Using Quantum ESPRESSO 7.5 with rSCAN, we search for the strain along [100] under uniaxial stress at which the density of states near the Fermi level of AlMo (Cmmm) equals 0.594 states/eV per atom to within 0.004 states/eV per atom. The crystal structures used here had been relaxed beforehand with r2SCAN. For this question, results are available only for 0, +1.5, +3 and +4.5 %.

Our starting point is 0 %. There the result is 0.511 states/eV per atom. Since the first run sat at an extreme setting and gave too low a value, only one direction is left to search. The next run used +1.5 %. It gave 0.542 states/eV per atom.

Fitting a straight line to the last two points, we expect the target at roughly +4.0 %. The closest available choice, +4.5 %, yields 0.593 states/eV per atom. The result is within the tolerance of the target value, so no further runs are needed. In total the search took three runs.

All runs described above are summarised in the next table, in the order in which they were made.

\begin{tabular}{lr}
\hline
strain (\%) & DOS within 0.2 eV of the Fermi level (states/eV per atom) \\
\hline
0 & 0.511 \\
1.5 & 0.542 \\
4.5 & 0.593 \\
\hline
\end{tabular}